The question addressed was at what volume per atom the pressure of HfB (rock salt) would be 6.4 GPa, with a tolerance of 0.5 GPa. It was answered by a series of revPBE calculations in the unnamed code. The calculations were restricted to 13.806, 14.325, 14.365 and 14.612 Å³, and no other settings were available.

At 14.612 Å³, the initial calculation yielded -3.1 GPa. The current value was too low, and because a smaller volume means a higher pressure, the search turned to the side this implied. At 14.365 Å³ the result was -0.4 GPa.

From a linear estimate based on the last two runs, the target was expected at about 13.743 Å³. The next run, at 13.806 Å³, gave 6.5 GPa. As this was within the tolerance, the search stopped at that point.